## Searching among crystals of space group P-6m2 for a chosen mean nearest-neighbour distance

The task is to find which of 12 crystals of space group P-6m2 has a mean nearest-neighbour distance of 2.187 Å, give or take 0.030 Å. Each candidate is calculated in turn with MACE-MPA-0, using MACE. The following table shows the mean atomic mass of each candidate, a property available before the search begins.

| candidate | mean atomic mass (u) |
|---|---|
| InAgSb2 | 117 |
| Ta6AlSiC4 | 99 |
| Na6TeC | 35 |
| ZnAl2GeO6 | 29 |
| RuMoCN | 56 |
| Mn3Cr3Bi2 | 92 |
| TaCo6Mo | 79 |
| NdAuIrSi3 | 103 |
| MgSnN2 | 43 |
| Ag3BrCl2 | 79 |
| TaVBe2Ga2 | 65 |
| Al2Ga2Cu7 | 58 |

For crystals of space group P-6m2, earlier results suggest a useful rule: where the mean atomic mass is higher, the mean nearest-neighbour distance is mostly larger too. This helps decide which candidate to try.

Starting with Ta6AlSiC4, we find a mean nearest-neighbour distance of 2.280 Å.

The last result lies above the target, which calls for a lower mean atomic mass. The candidate Mn3Cr3Bi2, at 92 u, yields 2.676 Å.

Against expectation, the result for Mn3Cr3Bi2 is further from the target than before. The mean atomic mass is only part of the story, and the search proceeds. To bring the value down toward the target, we take MgSnN2, with a lower mean atomic mass of 43 u. Its result is 2.154 Å.

A linear estimate from the two latest results suggests a mean atomic mass of roughly 46 u. Among those not yet tried, RuMoCN is nearest, with 56 u. Its result is 2.168 Å.

The target of 2.187 Å has now been reached closely enough, and this crystal ends the search after four runs.